### A search for band gap among crystals that contain phosphorus

Among 10 crystals that contain phosphorus, which one reaches a band gap of 2.273 eV, within 0.060 eV? Calculations with r2SCAN+D3(BJ) in GPAW go through them one at a time. The structures used here had been relaxed beforehand with a different method, r2SCAN.

Already known for all candidates is the mean atomic mass, listed below.

| candidate | mean atomic mass (u) |
|---|---|
| Al5As2P3 (C2) | 38 |
| Al2GaAsP2 (I-4m2) | 43 |
| K4ZnP2 (R-3m) | 41 |
| Sn2AsP (R3m) | 86 |
| AlGa2As2P (Imm2) | 58 |
| Ga2In2SbAsP2 (Pm) | 78 |
| AlP (wurtzite) | 29 |
| Ga5As3P2 (Imm2) | 64 |
| In2AsP (P4/mmm) | 84 |
| Ca3P2 (P-3m1) | 36 |

The choice is guided by a trend seen earlier for crystals that contain phosphorus: those with a higher mean atomic mass tend to have a smaller band gap. The search opens with AlGa2As2P, and the result is 1.653 eV. The result is below the target. Moving to a lower mean atomic mass, we try K4ZnP2 (41 u), which gives 1.338 eV. The result for K4ZnP2 moved away from the target, against the rule of thumb, so mean atomic mass is not all that counts. The search goes on. Since the value falls short, we turn to AlP, with a lower mean atomic mass of 29 u. The result is 2.305 eV. That matches 2.273 eV closely enough, so this crystal is the one.